Among 14 crystals of space group P6_3/mmc, we look for one whose transverse speed of sound equals 2.8 km/s, within 0.2 km/s, calculating one candidate after another with PET-OMAD-S in UPET 0.3.1. The table below collects the mean nearest-neighbour distance of the candidates from earlier calculations.

```
candidate,mean nearest-neighbour distance (Å)
LiMgSn,2.92
SrMg2,3.34
MoB2,1.93
AlInS3,2.42
KLiTe,3.02
GaSn2N,2.59
Li2CuSb,2.63
RbAuTe,3.06
Li3N,2.04
BaLiAs,2.91
Ti2Sn,2.73
KNa2,3.86
TaBeSi,2.30
Rb3As,3.49
```

For crystals of space group P6_3/mmc, earlier results indicate that the mean nearest-neighbour distance and the transverse speed of sound mostly move in opposite directions. The search therefore picks candidates by their mean nearest-neighbour distance.

The first candidate is KLiTe, with a transverse speed of sound of 2.0 km/s. The result lies below the target. We move to a smaller mean nearest-neighbour distance and take Ti2Sn (2.73 Å), which yields 2.8 km/s. This meets the target of 2.8 km/s, and the search stops after two runs.